The task is to find, among 8 crystals that contain silicon, a crystal with a minimum direct gap of 2.831 eV, to within 0.100 eV. Each candidate is calculated separately with LDA in SIESTA.

The mean atomic mass of every candidate is known beforehand and is shown below.

```
candidate	structure	mean atomic mass (u)
Si3N4	Fd-3m	20
Cd2SiGeO6	R3	42
SiO2	I4_1/amd	20
ZrSiGe2O8	Cmm2	33
ZrSiC2	Cm	36
ZrSiO4	Pmma	31
Ti2SiGeO8	I-4m2	27
Cu2HgSiTe4	Pmn2_1	108
```

We can make use of earlier results for crystals that contain silicon. In those, the mean atomic mass and the minimum direct gap mostly move in opposite directions, so a higher mean atomic mass points to a smaller minimum direct gap.

First in line is ZrSiC2. The calculated minimum direct gap is 0.569 eV. The result falls short of the target. So we look for a lower mean atomic mass and take Si3N4, with 20 u. Its result is 3.318 eV. That is too high, so next we pick a crystal with a higher mean atomic mass: Ti2SiGeO8, at 27 u. It gives 2.899 eV. This is within the tolerance of the target, so this crystal is the one we were looking for.